We want to find the share of Na replaced by Li at which NaNO2 (Imm2) has a lattice parameter a of 3.386 Å, to within 0.020 Å, using PBE in VASP. The settings open to us are 0, 33.3, 66.7 and 100 %, and no runs are possible in between.

The search begins at 100 %, where the value is 3.288 Å. The first run used the setting at the very end of the range, and its result came out too low. That leaves only the settings on one side of it, so the next run used 33.3 %, which gave 3.517 Å. The linear estimate from the last two runs is about 71 %. The closest setting we can use is 66.7 %, which yields 3.397 Å. That is close enough to the target of 3.386 Å, and no further runs are needed.